The goal is a density of states near the Fermi level of 0.531 states/eV per atom for Al2Ni (Immm), within 0.020 states/eV per atom. We vary the thickness of a film with (001) faces and calculate with PW91 in FLEUR MaX-R8.1. We used structures relaxed with PBE. Calculations are available only at 4, 8, 12 and 16 Å.

The search begins at 4 Å, with a result of 0.787 states/eV per atom. The search began at an end of the available settings. That result exceeds the target. The next candidate is 8 Å, on the only side left. It yields 0.569 states/eV per atom. The value moved the right way but not far enough. Going on to 12 Å gives 0.518 states/eV per atom. This value is close enough to 0.531 states/eV per atom. The search is complete after three runs.